Runs with MACE-MPA-0 in MACE are used to determine the pressure at which In3Te2S (I4/mmm) has a density of 6.8 g/cm³, within 0.1 g/cm³. Results can only be obtained for 0, 1.5, 3 and 6 GPa.

Starting at 0 GPa, the result is 6.0 g/cm³. At this stage the result is too low. It is known that pressure raises the density, so the search moved to 3 GPa, which gave 6.5 g/cm³. On a linear estimate from the two latest runs, the target lies near 4.8 GPa. The nearest setting is 6 GPa, giving 6.8 g/cm³. The result is within the tolerance, and no further runs are needed.